In this exercise we search among 9 crystals that contain lanthanum for one whose mean nearest-neighbour distance is 2.99 Å within 0.03 Å. Each candidate is calculated in turn with LDA in VASP. We begin with the mean atomic mass, already known for each candidate and collected in the table.

```
candidate    structure  mean atomic mass (u)
La3YO6            P3m1                  60.2
La2AlGaAg4        R-3m                 100.8
KLaHf2O6          Pmm2                  63.1
CaLaAuSi3         Amm2                  76.7
LaYSc2O6         P-3m1                  41.4
La3Al       Cu3Au type                 110.9
KLaZr2O6          Pmm2                  45.6
LaYO3             C2/m                  55.2
LaH          NiAs type                  70.0
```

To guide the choice, we use what earlier results for crystals that contain lanthanum show, namely that a higher mean atomic mass usually comes with a larger mean nearest-neighbour distance.

First we calculate KLaZr2O6 and obtain a mean nearest-neighbour distance of 2.17 Å. This is too low, so we turn to a crystal with a higher mean atomic mass: CaLaAuSi3, whose mean atomic mass is 76.7 u. It gives 2.61 Å. Joining the last two results by a straight line, we expect the target near a mean atomic mass of 103.6 u. The closest remaining candidate is La2AlGaAg4, at 100.8 u, which yields 2.93 Å. If the last two results are joined by a straight line, the target falls at a mean atomic mass of about 105.3 u. The remaining candidate closest to this is La3Al, with 110.9 u, and we find 3.42 Å. Having completed four runs, we can state the outcome of the exercise. The rule of the search, read against the results obtained, requires a mean atomic mass between 100.8 u and 110.9 u if the crystal is to reach 2.99 Å. Since none of the remaining candidates has a mean atomic mass in that range, the search stops here without a match, the nearest result being 2.93 Å for La2AlGaAg4.